# Solution sheet: band gap of crystals of two elements

Which of 13 crystals of two elements has a band gap of 7.423 eV, within 0.300 eV? The band gap is calculated for one candidate at a time, with HSE06@PBE in GPAW 26.7.0. The geometries used here were relaxed with another method, PBE.

Known values of the mean atomic mass for all candidates:

| candidate | mean atomic mass (u) |
|---|---|
| InP (R-3m) | 72.9 |
| Cs2Se (P6_3/mmc) | 114.9 |
| Cs2Se (Pnma) | 114.9 |
| Al2O3 (I4/mmm) | 20.4 |
| SiO2 (C2/c) | 20.0 |
| Si3Ge5 (P3m1) | 55.9 |
| RbH (rock salt) | 43.2 |
| In2O3 (C2/m) | 55.5 |
| SiO2 (Ima2) | 20.0 |
| CO2 (P4_12_12) | 14.7 |
| Te4Se5 (P1) | 100.6 |
| CaTe (rock salt) | 83.8 |
| Rb2O (R-3m) | 62.3 |

For crystals of two elements, those with a higher mean atomic mass mostly have a smaller band gap. This guides the choice.

The first candidate is Cs2Se (Pnma). Its band gap comes out as 2.665 eV.

The value is too low. A lower mean atomic mass should help, so we try In2O3 (55.5 u). It gives 2.210 eV.

The rule of thumb did not hold for In2O3. Its result moved away from the target. The mean atomic mass is not all that counts. The search goes on. Because the result was too low, I looked for a lower mean atomic mass and chose CO2 at 14.7 u. I got 9.006 eV.

A straight line through the last two results puts the target at a mean atomic mass of about 24.2 u. Of those left, Al2O3 comes nearest, with 20.4 u. It gives 6.080 eV.

That is too low. So a crystal with a lower mean atomic mass is next: SiO2 (C2/c), with 20.0 u. It gives 7.416 eV.

This crystal matches the target. The search ends.